This report covers a search for the pressure that gives SrIBr (P4/nmm) a minimum direct gap of 3.21 eV within 0.01 eV, based on PBE calculations in GPAW 26.7.0. No settings other than 0, 0.5, 1 and 1.5 GPa can be run.

Run 1 at 0 GPa: 3.28 eV. Setting 0.5 GPa was chosen next. The first run, at the end of the available range, had given a value above the target, which leaves only settings on one side. The run with 0.5 GPa gives 3.24 eV.

A straight line through the two latest points meets the target near 0.88 GPa, so 1 GPa is chosen. Result: 3.21 eV. This agrees with the target within tolerance, which ends the search.